**Control of the lattice parameter c of Zr2TaNbO8 (P-4m2) through the pressure**

At what pressure does the lattice parameter c of Zr2TaNbO8 (P-4m2) come to 9.9906 Å, within 0.0090 Å? Calculations with PBEsol in VASP 6.6.1 provide the answer. I could run the calculations only at the following settings: 0, 2.5, 5 and 7.5 GPa.

A first run at 0 GPa resulted in 10.1045 Å. It is known that pressure usually shortens the lattice parameters. Because the current value was too high, this pointed to 5 GPa as the next setting, and the run there gave 9.9865 Å. This falls within the tolerance, and the search was complete.